The goal is to find, among 13 point defects in crystals that contain chromium, one with a change in volume per atom of 0.99 % to within 0.20 %. We compute the change in volume per atom candidate by candidate, using SevenNet-0 in SevenNet. Here is the distance to the site's neighbours for every candidate, taken from earlier calculations:

| candidate | crystal structure | defect | mean distance to neighbours (Å) |
|---|---|---|---|
| ZrTi2Cr2N5 | R3m | Ni-doped, cell of 40 atoms | 2.0746 |
| TiCrC2 | R-3m | Ta-doped, cell of 28 atoms | 2.1587 |
| Cr23C6 | Fm-3m | N-doped, cell of 29 atoms | 2.0809 |
| Sr3CrN3 | P6_3/m | In-doped, cell of 28 atoms | 2.1622 |
| CrAgSe2 | R3m | Rb-doped, cell of 28 atoms | 3.1067 |
| Cr3Ir | Pm-3n | 25% Au | 2.6893 |
| YCrO4 | I4_1/a | Ca-doped, cell of 24 atoms | 2.4677 |
| Cr2AlC | P6_3/mmc | Cd-doped, cell of 32 atoms | 2.8286 |
| NaCrS2 | R-3m | 25% P | 2.3900 |
| Cr4Mo4CN7 | P3m1 | 25% In | 2.6756 |
| CrW2MoN4 | P-3m1 | Mn-doped, cell of 32 atoms | 2.2523 |
| TiCrB4 | P6/mmm | Mg-doped, cell of 24 atoms | 2.3722 |
| ZrCr3Al2C2 | P3m1 | Mn-doped, cell of 32 atoms | 1.8807 |

Going by earlier results for point defects in crystals that contain chromium, those whose distance to the site's neighbours is larger mostly have a change in volume per atom that is larger. That steers the next pick. Our first calculation is for Cd-doped Cr2AlC, which comes to 1.70 %. The result exceeds the target, and the search turns to a smaller distance to the site's neighbours. The choice is Cr3Ir with 25% Au, at 2.6893 Å, which yields 2.28 %. Here the rule of thumb fails, since Cr3Ir with 25% Au ends up further from the target, so something besides the distance to the site's neighbours plays a part. To bring the value down I go to a smaller distance to the site's neighbours: Ca-doped YCrO4 at 2.4677 Å gives 1.10 %. Here we have it: this crystal is the one we wanted.